Goal: a volume per atom of 13.7 Å³, within 0.3 Å³, among 15 crystals that contain iron. One candidate per run, calculated with PBE+U in VASP. Each candidate is listed with its known mean atomic mass:

| candidate | structure | mean atomic mass (u) |
|---|---|---|
| Fe2AgF6 | P4_2nm | 37.1 |
| NaLiFe2O4 | Imma | 25.7 |
| GaFeNiO4 | Imma | 35.5 |
| CaFeB3O7 | Cmme | 20.0 |
| KFeSnO4 | Pnma | 39.7 |
| NaLa4FeO8 | Cmmm | 54.5 |
| Cs2VFeF8 | P2/c | 43.7 |
| CsFeF3 | P6_3/mmc | 49.1 |
| Sr5Cr3Fe2O14 | P-3m1 | 38.7 |
| Ca2NbFeO6 | P2_1/m | 32.5 |
| Ca3FeRuO6 | R-3c | 33.9 |
| Sr5Fe2IrO10 | I4/mmm | 50.1 |
| Fe2CoF9 | P-3m1 | 28.5 |
| Gd2Mn3Fe12Cu2 | R-3m | 67.2 |
| GdFe8AsP4 | Pmmn | 57.3 |

In earlier results on crystals that contain iron, mean atomic masses and volumes per atom mostly rise together, a higher mean atomic mass going with a larger volume per atom. The search relies on this. The search starts with Ca2NbFeO6, whose volume per atom comes out as 12.1 Å³. To raise the result, KFeSnO4 is tried, with a higher mean atomic mass of 39.7 u. It gives 20.5 Å³. The last two results give a linear estimate of about 33.9 u for the mean atomic mass, so Ca3FeRuO6, at 33.9 u, is next. It gives 12.3 Å³. Linear estimate: mean atomic mass of about 34.9 u. Nearest remaining candidate: GaFeNiO4 (35.5 u), giving 10.7 Å³. For GaFeNiO4, the result moved the wrong way despite its mean atomic mass, so the rule of thumb is not exact. The search goes on. Since the value is too low, the next candidate is Sr5Cr3Fe2O14, whose mean atomic mass is higher (38.7 u). Result: 13.7 Å³. With this crystal the target 13.7 Å³ is met, and the search ends after five runs.